Our question is which of 8 crystals of space group P1 that contain selenium has a band gap of 0.68 eV, allowing a tolerance of 0.07 eV. We calculate the band gap with PBE in the unnamed plane-wave code, one candidate after another. Earlier calculations have already provided the volume per atom for every candidate, as shown in the table below.

```
candidate,volume per atom (Å³)
HgPtSeF3,20.8
ZnInCdAgSe4,27.8
Zn4Ag4SiSnTe6Se4,29.3
Be2SeO4,12.2
Zn4SeS3,21.0
In5Bi7Te5Se7,31.5
BeSe3,25.5
InAg9Te8Se2,25.5
```

A helpful pattern comes from earlier results for crystals of space group P1 that contain selenium: when the volume per atom is larger, the band gap is mostly smaller. We use this to decide where to look.

1. Our first choice is Be2SeO4. Its band gap turns out to be 3.49 eV.
2. The result is too high. Following our rule, we turn to BeSe3, which has a larger volume per atom of 25.5 Å³, and obtain 0.65 eV.

Since this result falls within the tolerance, we have found the crystal that matches 0.68 eV, after two runs.